### Search over strain along [1-100] under uniaxial stress for a target volume per atom of ZrMnO3 (R-3)

This search looks for the strain along [1-100] under uniaxial stress that gives ZrMnO3 (R-3) a volume per atom of 12.723 Å³, within 0.007 Å³. All runs use rigid-ion Morse in LAMMPS. Calculations can be done for -1.6, -0.8, 0, +0.8 and +1.6 % and for no other settings.

First setting 0 %. The value comes out as 12.691 Å³. Stretching a crystal usually gives it more volume. The value so far is too low. So +0.8 % is tried next. It gives 12.725 Å³. This is within the tolerance. The search ends here. Interpolation between the runs puts exactly 12.723 Å³ at about +0.753 %.